Setting the Debye temperature of CdO (rock salt) by adjustment of share of O replaced by S

The objective is a Debye temperature of 348.5 K for CdO (rock salt), to within 3.0 K, by adjusting the share of O replaced by S. Each run is an r2SCAN calculation in the unnamed code. Calculations are available only at the following settings: 0, 25, 50, 75 and 100 %.

A first calculation at 50 % yields 330.5 K.

The result lies below the target. To establish the direction, a second run is carried out at 25 %, which yields 347.2 K. The result agrees with the target of 348.5 K within the tolerance, so no further runs are needed.